# Adjusting the biaxial strain in the (0001) plane to reach a wanted volume per atom in Ge (P6_3/mmc)

Exercise: find the biaxial strain in the (0001) plane for which the volume per atom of Ge (P6_3/mmc) equals 23.11 Å³ to within 0.08 Å³. We use r2SCAN, as implemented in GPAW 26.7.0. Only the settings -2, -1, 0, +1 and +2 % are available for the calculations.

A first calculation at +2 % yields 23.64 Å³. We have a value that is too high. It is known that stretching a crystal usually gives it more volume. That points the search toward +1 %. With +1 % we obtain 23.27 Å³. The direction is correct. The step was too small, so we try -1 %. This gives 22.49 Å³. The target lies between the results at -1 % and +1 %. So we try 0 %, which lies between them. It gives 22.88 Å³. Look at the neighbouring settings 0 % and +1 %. Their results bracket 23.11 Å³. Both miss the tolerance. The best available choice is +1 %, at 23.27 Å³. Interpolating linearly gives an estimate of about +0.6 %.

The table below lists all runs described above. They appear in the order in which they were made.

```
strain (%)  volume per atom (Å³)
2                          23.64
1                          23.27
-1                         22.49
0                          22.88
```